The aim was to find the pressure that brings the lattice parameter a of Ca (fcc) to 5.3411 Å, within 0.0200 Å. The calculations used PBE in Quantum ESPRESSO. Runs can be performed at 0, 1, 2 and 4 GPa, and at no other setting.

We started at 4 GPa and obtained 5.2081 Å. So far the result is too low. It is known that pressure usually shortens the lattice parameters. The search therefore moves to 1 GPa. There the value is 5.4286 Å. The last two runs define a straight line that meets the target at roughly 2.2 GPa. The nearest setting we could use was 2 GPa, and it gave 5.3457 Å. This meets the tolerance. In total, the search required three runs.